Runs with PBE in VASP were made to find the pressure at which Li2TaNbO6 (R-3) had a mean nearest-neighbour distance of 1.96 Å, within 0.01 Å. The workflow allowed runs at 0, 3, 6, 9 and 12 GPa and at no other settings.

Starting at 0 GPa, the calculated value was 2.00 Å. The current value was too high, and pressure usually brings the atoms closer together. Accordingly, 3 GPa was chosen as the next setting. Its run gave 1.98 Å.

From the last two runs, a linear estimate placed the target near 6.0 GPa. The nearest available setting, 6 GPa, gave 1.96 Å. The result lay close enough to the target of 1.96 Å, so the search stopped here.